At which strain along [1-100] under uniaxial stress does the mean nearest-neighbour distance of NaNbN2 (R-3m) come to 2.2175 Å, within 0.0001 Å? Calculations with PBE in Quantum ESPRESSO 7.5 are used to answer this. Calculations are available only at the following settings: -1, 0, +1 and +2 %.

The first setting tried is 0 %, and the value there is 2.2168 Å. As the result to date is too low, and because stretching a crystal usually moves its atoms apart, the search moves to +2 %. This gives 2.2175 Å. That is close enough to 2.2175 Å, and no further runs are made. In total two runs were needed.